A density of 9.36 g/cm³, within 0.02 g/cm³, was sought for ZrHf3O8 (Amm2) by varying the biaxial strain in the (001) plane. All runs were performed with PBEsol in the unnamed code. Results can be obtained at 0, +1, +2 and +3 %, and at no other settings.

The calculation at 0 %, the first of the series, gave 9.50 g/cm³. Because stretching a crystal usually lowers its density, a value that is too high indicates on which side the next setting should lie. Accordingly, +1 % was tried, with a result of 9.36 g/cm³. This lies within the tolerance, and the search was ended after two runs.